We want the biaxial strain in the (0001) plane at which TcN (NiAs type) has a density of states near the Fermi level of 0.574 states/eV per atom. A deviation of up to 0.007 states/eV per atom is acceptable. The calculations use PBE in Quantum ESPRESSO 7.5. Runs are possible only at the settings -1.2, 0, +1.2 and +2.4 %.

At 0 %, the calculation gives 0.656 states/eV per atom. This is too high. One run alone does not tell us which way to go, so we try +1.2 %. It gives 0.689 states/eV per atom. The value moved away from the target. So the next run is at -1.2 %, in the opposite direction. The result is 0.571 states/eV per atom. This is within the tolerance. The search ends here. If we interpolate between the runs, the exact value 0.574 states/eV per atom lies at roughly -1.16 %.